The goal is a Fermi velocity of 1.1 ×10⁵ m/s, within 0.1 ×10⁵ m/s. The candidates are 10 crystals of space group R3m that contain oxygen. We compute them one by one using PBEsol in Quantum ESPRESSO 7.5.

From earlier calculations, we already know the mean nearest-neighbour distance of each candidate. Here they are.

```
candidate  mean nearest-neighbour distance (Å)
LiVSO                                     2.09
BaHfO2                                    2.15
GaCuO2                                    1.90
LiNiSO                                    2.05
AlCuO2                                    1.82
CoPtSeO                                   2.05
InCuSO                                    2.23
NbVCO                                     2.08
HfTiNO                                    2.15
CoHgO2                                    1.91
```

Here is a rule of thumb for crystals of space group R3m that contain oxygen. When the mean nearest-neighbour distance is larger, the Fermi velocity is mostly higher, too. Earlier results support this, and we use it to choose.

First up is CoPtSeO, which gives 3.3 ×10⁵ m/s.

The value is above the target. Next comes a crystal with a smaller mean nearest-neighbour distance: AlCuO2, at 1.82 Å. Its result is 1.1 ×10⁵ m/s.

That is close enough to the target. This crystal is the one, and it took two runs to find.